# Target electron affinity of Zn3CdSe2S2 (P3m1) and the corresponding thickness of a film with (11-20) faces

The task is to find the thickness of a film with (11-20) faces at which the electron affinity of Zn3CdSe2S2 (P3m1) reaches 3.849 eV, to within 0.030 eV. Calculations with PBE in VASP are used to answer it. For this study, calculations are possible at 4, 6, 8 and 10 Å and at no other setting.

The first run, at 8 Å, gives 3.959 eV. The result exceeds the target, but one run cannot show the trend. A second run at 6 Å gives 3.857 eV. The target is met at 6 Å, with 3.857 eV. The search took two runs.